Aim of this series: the biaxial strain in the (001) plane giving La2P (I4/mmm) a density of 6.30 g/cm³ within 0.01 g/cm³, found from runs with SevenNet-0 in SevenNet. We could run the calculations at -2.25, -1.5, -0.75 and 0 %, and at no other settings.

First run at 0 %: 6.19 g/cm³. Since the value was too low and stretching a crystal usually lowers its density, the setting was moved to -1.5 %. That run gave 6.30 g/cm³. The search ended here, since the result was inside the tolerance. Total: two runs.